Finding the thickness of a film with (10-10) faces at which AlInCu2O4 (P-3m1) reaches the wanted mean nearest-neighbour distance

Goal: the thickness of a film with (10-10) faces at which the mean nearest-neighbour distance of AlInCu2O4 (P-3m1) reaches 1.9012 Å, within 0.0008 Å. Calculations with SevenNet-l3i5 in SevenNet 0.13.0 answer this. The available settings are limited to 5.4, 8.1, 10.8 and 13.5 Å.

The first run, at 10.8 Å, gives 1.8970 Å. This falls short of the target. To learn the direction, we run at 5.4 Å and get 1.8852 Å. That step increased the distance to the target. The next run, at 13.5 Å on the other side, gives 1.9013 Å. This is close enough to the target, and the search ends after three runs.